A wanted change in volume per atom among bismuth-doped crystals

Here, 9 bismuth-doped crystals are candidates. One of them should have a change in volume per atom of 1.32 %, within 0.10 %. The candidates are calculated one by one with N12, using VASP. Values of distance to the site's neighbours from earlier calculations are available for all candidates. They are shown here.

| candidate | crystal structure | defect | mean distance to neighbours (Å) |
|---|---|---|---|
| HgTe | zinc blende | Bi-doped, cell of 32 atoms | 3.026 |
| Ge | diamond | Bi-doped, cell of 32 atoms | 2.721 |
| ZnGeAs2 | I-42d | Bi-doped, cell of 32 atoms | 2.737 |
| Cu | fcc | Bi-doped, cell of 27 atoms | 2.680 |
| Ca3SiO | Imma | Bi-doped, cell of 40 atoms | 3.372 |
| ZrSiO4 | I4_1/amd | Bi-doped, cell of 48 atoms | 2.027 |
| Ti2AlN | P6_3/mmc | Bi-doped, cell of 32 atoms | 2.717 |
| Cu2HgSnSe4 | I-42m | Bi-doped, cell of 40 atoms | 2.763 |
| Cu2ZnSnSe4 | I-42m | Bi-doped, cell of 40 atoms | 2.805 |

The choice is guided by earlier results for bismuth-doped crystals. In these, a larger distance to the site's neighbours mostly went with a smaller change in volume per atom. For Bi-doped Ge, taken first, a change in volume per atom of 3.30 % is found. The value is too high. The next candidate, Bi-doped Ca3SiO, has a larger distance to the site's neighbours (3.372 Å). For it, 1.31 % is obtained. The crystal sought has therefore been found.